Which share of Sb replaced by Ge gives Al3InSb4 (P-43m) the wanted maximum gap near the Fermi level

The goal is the share of Sb replaced by Ge at which Al3InSb4 (P-43m) has a maximum gap near the Fermi level of 0.841 eV, to within 0.007 eV. Runs use vdW-DF-cx in SIESTA 5.4.2. Settings available for runs: 0, 6.25, 12.5 and 25 %. Intermediate values are not covered.

We start at 12.5 % and obtain 0.808 eV. Too low, but one run alone gives no direction. A second run at 0 % gives 0.877 eV. A straight line through the last two runs reaches the target at about 6.5 %. The nearest available setting is 6.25 %, which gives 0.841 eV. This meets the target of 0.841 eV within tolerance, and the search ends after three runs in total.